Which of the crystals that contain lithium has the basal-plane lattice thermal conductivity at 300 K we are after?

Which of 13 crystals that contain lithium has a basal-plane lattice thermal conductivity at 300 K of 6.97 W/(m K), within 0.30 W/(m K)? We calculate the basal-plane lattice thermal conductivity at 300 K with PET-OMat-S in UPET, one candidate at a time. From earlier calculations we already know the Debye temperature of every candidate. Here they are:

| candidate | structure | elastic Debye temperature (K) |
|---|---|---|
| BaCaLi2Bi2 | P-3m1 | 213.7 |
| LiBeP | P4/nmm | 667.4 |
| LiIrS2 | P-3m1 | 314.0 |
| LiMgSb | P6_3mc | 248.7 |
| LiPbBO4 | I-4 | 354.0 |
| LiSnBO4 | I-4 | 464.9 |
| LiScS2 | R-3m | 452.5 |
| RbLiSe | P4/nmm | 215.0 |
| BaCaLi2Sb2 | P-3m1 | 265.2 |
| Li6SeS2 | I4/mmm | 485.1 |
| NaLi2LaSb2 | P-3m1 | 283.3 |
| KLiSe | P4/nmm | 263.3 |
| NaLi2LaP2 | P-3m1 | 423.9 |

For crystals that contain lithium, a higher Debye temperature mostly goes with a higher basal-plane lattice thermal conductivity at 300 K, according to earlier results. This helps us decide which candidate to try.

The first candidate is RbLiSe, and its basal-plane lattice thermal conductivity at 300 K comes out as 1.83 W/(m K). We need a higher result, which points to a higher Debye temperature. LiPbBO4, with 354.0 K, gives 6.89 W/(m K). That is close enough to the target of 6.97 W/(m K), so the search ends with this crystal after two runs.